At which share of Ti replaced by Zr does the volume per atom of TiNiGe (half-Heusler) reach 16.6 Å³, within 0.1 Å³? We answer this with calculations using r2SCAN+rVV10 in the unnamed code. We can only run the calculations at the following settings: 0, 25, 50, 75 and 100 %. Values in between are not available.

For a start, we try 50 %, which gives 15.7 Å³.

This value is below the target. With only one run, we cannot yet tell which direction helps, so we try 25 % next and get 15.2 Å³.

A linear estimate based on the last two runs points to about 95 %. At 100 %, the nearest available setting, the result is 16.6 Å³.

This result is within the tolerance, and we are done after three runs.